# Screening crystals of space group C2/m for a target bulk modulus

Target: a bulk modulus of 134 GPa, within 7 GPa, among 12 crystals of space group C2/m. Calculations run one candidate at a time, with PET-MAD-S 1.6 in UPET.

Each candidate and its mean nearest-neighbour distance, computed earlier:

```
candidate    mean nearest-neighbour distance (Å)
Ta2Br                                      2.692
Na6ZnCd2                                   2.992
YSc4AlIn2N8                                2.229
W5Se8                                      2.513
Cd6Te2Se3S                                 2.792
HfNbAl6                                    2.728
Ti2NbAl9                                   2.704
Pb5SeS4                                    2.992
WMoSi4                                     2.580
HfNb2MoC4                                  2.225
Y6AlInN8                                   2.330
W6Mo                                       2.741
```

Guide for the choice: in earlier results for crystals of space group C2/m, mean nearest-neighbour distance and bulk modulus mostly move in opposite directions, a larger mean nearest-neighbour distance with a lower bulk modulus.

The search begins with HfNb2MoC4, whose bulk modulus is 282 GPa.

Since the value is too high, Ti2NbAl9 is tried next for its larger mean nearest-neighbour distance of 2.704 Å. It gives 106 GPa.

The last two results give a linear estimate of about 2.628 Å for the mean nearest-neighbour distance. Among the remaining crystals WMoSi4 is closest, at 2.580 Å. It gives 196 GPa.

Following a straight line through the last two results, a mean nearest-neighbour distance of about 2.665 Å should fit. Ta2Br, with 2.692 Å, is the nearest remaining and gives 135 GPa.

Found after four runs: this crystal is within the tolerance of the target value.